## Which of the point defects in crystals that contain selenium has the wanted change in volume per atom

We search 14 point defects in crystals that contain selenium for a change in volume per atom of -10.49 %, within 0.10 %, calculating one candidate at a time with CHGNet 0.3.0+D3(BJ) in the chgnet package.

The table lists the distance to the site's neighbours of every candidate, taken from earlier calculations.

| candidate | crystal structure | defect | mean distance to neighbours (Å) |
|---|---|---|---|
| SnSeS | P3m1 | 20% P | 2.44 |
| HfSe2 | CdI2 type | 25% N, −0.5% biaxial strain in the (0001) plane | 2.16 |
| Hg3AsSe4I | P6_3mc | P-doped, cell of 36 atoms | 2.43 |
| Gd2SeO2 | P-3m1 | 16.7% F | 2.41 |
| BaAgSeF | P4/nmm | Rb-doped, cell of 32 atoms | 2.77 |
| W2TeSe2S | P3m1 | 12.5% P | 2.45 |
| Sn2SeS3 | Cm | 8.33% Cl | 2.77 |
| ZrHfSeS3 | P3m1 | Cl-doped, cell of 24 atoms | 2.65 |
| Ga3InSe3S | P3m1 | Sn-doped, cell of 32 atoms | 2.65 |
| Mo2TeSe3 | P3m1 | W-doped, cell of 24 atoms | 2.54 |
| GaInSe2 | P6_3mc | 6.25% P, −1.5% biaxial strain in the (0001) plane | 2.32 |
| SiSeS | P3m1 | Al-doped, cell of 27 atoms | 2.46 |
| ReSeS | P-1 | 25% Cl | 2.72 |
| Mo4Se5S3 | Cm | 20% P | 2.43 |

Earlier results for point defects in crystals that contain selenium show that those with a larger distance to the site's neighbours mostly have a larger change in volume per atom. This guides the choice among the candidates.

The calculation for Mo4Se5S3 with 20% P, the first candidate, gives -2.30 %. The result is above the target. We turn to HfSe2 with 25% N, whose distance to the site's neighbours is smaller at 2.16 Å, and obtain -10.49 %. This result lies within the tolerance, which identifies the crystal being searched for.